# Volume per atom of VSi5C6 (P-4m2) tuned by strain along [001] under uniaxial stress

The question was at which strain along [001] under uniaxial stress the volume per atom of VSi5C6 (P-4m2) came to 10.665 Å³, within 0.005 Å³. This was answered by PBEsol calculations in GPAW 26.7.0. The runs were limited to 0, +0.75, +1.5 and +2.25 %. No other settings were possible.

Started at 0 %. Result: 10.561 Å³. The value so far was too low. Since stretching a crystal usually gives it more volume, the next run used +1.5 %, on the side this pointed to, and gave 10.630 Å³. Fitting a straight line to the last two runs gave about +2.26 %. The closest setting on hand, +2.25 %, was run next and gave 10.665 Å³. The result lay within the tolerance, so the search stopped there.